Looking through crystals that contain yttrium for a wanted minimum direct gap

Which of 11 crystals that contain yttrium has a minimum direct gap of 2.41 eV, within 0.20 eV? The minimum direct gap is calculated with r2SCAN+rVV10 in VASP 6.6.1, one candidate at a time. The crystal structures used here come from relaxations done with PBE+D3(BJ).

Candidates with their known mean atomic mass:

| candidate | mean atomic mass (u) |
|---|---|
| YF3 (Immm) | 36 |
| LaYGeI2 (R3m) | 111 |
| YBr3 (C2/m) | 82 |
| YTaBr7Cl (P1) | 86 |
| YSb3Te6 (R3m) | 122 |
| YCl3 (C2/m) | 49 |
| YIO (P4/nmm) | 77 |
| YVBr2N2 (R3m) | 55 |
| Y2TeSeO (R3m) | 80 |
| Y2Bi2Te3Se3 (Cm) | 122 |
| YI3 (C2/m) | 117 |

Past results for crystals that contain yttrium: where the mean atomic mass is higher, the minimum direct gap is mostly smaller. Choosing candidates on that basis. For LaYGeI2, taken first, the calculated minimum direct gap is 0.66 eV. The value is too low, so the next pick has a lower mean atomic mass. YBr3, with 82 u, gives 4.12 eV. From a linear estimate the target should lie at a mean atomic mass of about 96 u. The nearest candidate still untried is YTaBr7Cl, at 86 u, which gives 1.77 eV. Stopping the search here. Judging by the results and the rule behind the search, the wanted mean atomic mass should lie between 82 u and 86 u, and there is no untried candidate in that range. Closest so far is YTaBr7Cl at 1.77 eV, against a target of 2.41 eV.